## Tuning the volume per atom of ZrHfSiGeO8 (I-4) by varying the biaxial strain in the (001) plane

We sought the biaxial strain in the (001) plane at which the volume per atom of ZrHfSiGeO8 (I-4) reaches 10.47 Å³, within 0.02 Å³. The volume per atom was calculated with PBE in the unnamed code. Only -1.6, -0.8, 0, +0.8 and +1.6 % are available as settings for the runs.

We started at -1.6 %. This gives 10.19 Å³. The current result is too low. Because stretching a crystal usually gives it more volume, the search moved to 0 %, which gave 10.37 Å³. The linear estimate is +0.89 %. The nearest setting we can use is +0.8 %. It gives 10.46 Å³. The search stops here, since the result matches 10.47 Å³ within the tolerance.